## Screening crystals of four elements by formation energy

Question: which of the 12 crystals of four elements reaches a formation energy of -0.9417 eV/atom, within 0.1000 eV/atom? It is answered by calculating one candidate at a time with r2SCAN in VASP 6.6.1. For each candidate, earlier calculations provide the mean nearest-neighbour distance:

```
candidate  structure  mean nearest-neighbour distance (Å)
LiAgBi2O6         R3                               2.1310
AlGaAg2S4      I-42m                               2.3435
Li2ScBiS4       C2/m                               2.6409
ZnAlPS           R3m                               2.3175
ZrMoSiGe        Pmmm                               2.6688
ZrNbSiGe        Pmmm                               2.6819
NaInW2O8         I-4                               1.8951
La2TiFeO6      Fm-3m                               2.1108
Sr2AlBiO6     P4/mmm                               2.1086
Ba2TiNbO6     P4/mmm                               2.1924
SrTl2PbI6       C2/m                               3.2957
CaHf2SnO6       Amm2                               2.0591
```

Among crystals of four elements, a larger mean nearest-neighbour distance has mostly gone with a higher formation energy in earlier results, so the search uses this as a guide. Starting with AlGaAg2S4, the result is -0.7450 eV/atom. Since the value is too high, the search moves to a smaller mean nearest-neighbour distance. The choice is ZnAlPS (2.3175 Å), which gives -0.8751 eV/atom. The search therefore ends here, after two runs, with the crystal that reaches -0.9417 eV/atom.